Crystals of space group R3 that contain oxygen: looking for a given mean nearest-neighbour distance

This search goes through 13 crystals of space group R3 that contain oxygen to find one with a mean nearest-neighbour distance of 2.03 Å within 0.01 Å. Candidates are calculated one by one using PBE in SIESTA 5.4.2. We already know the mean atomic mass of all candidates. Here it is:

| candidate | mean atomic mass (u) |
|---|---|
| LaFeBi2O6 | 70.87 |
| NaLiNb2O6 | 31.17 |
| HfZn2GeO6 | 47.79 |
| Sc2AlGaO6 | 28.26 |
| NaLiTa2O6 | 48.78 |
| Hf2ZnHgO6 | 71.89 |
| KLiNb2O6 | 32.78 |
| LuSc2AlO6 | 38.79 |
| Li2TaNbO6 | 38.37 |
| Zn2GeSnO6 | 41.81 |
| TiRu2BiO6 | 55.50 |
| Sc3AlO6 | 25.78 |
| KLiTa2O6 | 50.39 |

Within crystals of space group R3 that contain oxygen, earlier results link the two properties. Crystals with a higher mean atomic mass mostly have a larger mean nearest-neighbour distance, and we pick the next candidate with this in mind.

First we calculate NaLiNb2O6 and get 1.97 Å. To bring the result up, we choose HfZn2GeO6, whose mean atomic mass of 47.79 u is higher. Its result is 1.97 Å. Too low. We pick TiRu2BiO6, whose mean atomic mass is higher at 55.50 u, and obtain 2.03 Å. This crystal meets the target of 2.03 Å within the tolerance, so we stop after three runs.